# Locating a target volume per atom for WMo3Si8 (C2/m) by varying the biaxial strain in the (001) plane

At what biaxial strain in the (001) plane does the volume per atom of WMo3Si8 (C2/m) come to 13.523 Å³, within a tolerance of 0.020 Å³? This is settled by calculations at the SevenNet-l3i5 level in SevenNet. Calculations are, however, available only at -1.6, -0.8, 0, +0.8 and +1.6 %, so the answer must be drawn from these settings alone.

Starting at 0 %, one obtains 13.628 Å³. It is known that stretching a crystal usually gives it more volume. As the result obtained so far is too high, the search moves accordingly to -1.6 %, where the value is 13.417 Å³. A linear estimate from the last two points places the target near -0.80 %, so the next run is at -0.8 %, the closest setting available. It gives 13.525 Å³. With the target met to within the tolerance, nothing further is required.